## Selecting a crystal from crystals that contain indium by its Young's modulus

The task is to find, among 11 crystals that contain indium, a crystal with a Young's modulus of 41.0 GPa to within 10.0 GPa. Each candidate is calculated in turn with PET-MAD-S 1.6 in UPET.

Values of the volume per atom from earlier calculations are available for all candidates and appear in the table that follows.

| candidate | structure | volume per atom (Å³) |
|---|---|---|
| Al2InB3N6 | P31m | 8.9 |
| GaIn4Bi5 | R3m | 37.1 |
| AlInAsP | Pmm2 | 24.2 |
| Zn2InN | Cmcm | 16.0 |
| Sc2AlIn3N6 | C2/m | 11.4 |
| Mg10Al3In | Cm | 21.5 |
| InBi | zinc blende | 38.4 |
| Al2In6Sb2As5P | Imm2 | 28.2 |
| LiIn2Pt | Heusler | 17.5 |
| ScAlIn2N4 | Pm | 13.9 |
| Zr3InN4 | Pm-3m | 12.3 |

Previous results for crystals that contain indium suggest that their Young's modulus mostly falls as the volume per atom rises, being lower where the volume per atom is larger. This relation guided which candidates were tried.

We begin with Zr3InN4, which gives 293.3 GPa.

This is too high, so a crystal with a larger volume per atom comes next: InBi, whose volume per atom is 38.4 Å³. It gives 42.9 GPa.

Since this result lies within the tolerance, the crystal is the one sought, and no further candidates were needed.